Screening crystals that contain tin for a chosen formation energy

We have 10 crystals that contain tin, and we want the one whose formation energy comes to -0.49 eV/atom, give or take 0.02 eV/atom. Each candidate gets its own PET-OMAD-S calculation in UPET 0.3.1. Here is the mean nearest-neighbour distance for each candidate, known from earlier calculations:

```
candidate	structure	mean nearest-neighbour distance (Å)
Si5Sn3	Amm2	2.4650
SiSnPb2P4	I-4	2.4404
ZnSnPb3S5	I4mm	2.5868
ZnCd3Sn2Se5S	P3m1	2.6215
Ag2Sn	R-3m	2.8734
Cu2ZnSnSe4	I-42m	2.4164
K2HgSnTe4	I-42m	2.9984
PbSnS2	P4/mmm	2.9101
AgAuPd6Sn4	C2/m	2.7092
MgAg2SnTe4	I-42m	2.7567
```

We can use a trend from earlier results: among crystals that contain tin, when the mean nearest-neighbour distance goes up, the formation energy mostly goes down. So when the formation energy should be lower, we pick a candidate whose mean nearest-neighbour distance is larger. Our first choice is K2HgSnTe4, and we get -0.55 eV/atom. As the result falls short of the target, Ag2Sn, with a smaller mean nearest-neighbour distance of 2.8734 Å, is calculated next and gives 0.07 eV/atom. The result exceeds the target, so a larger mean nearest-neighbour distance is needed. PbSnS2 has 2.9101 Å and gives -0.50 eV/atom. We can stop here. PbSnS2 comes out at -0.50 eV/atom, which is on target, after three runs.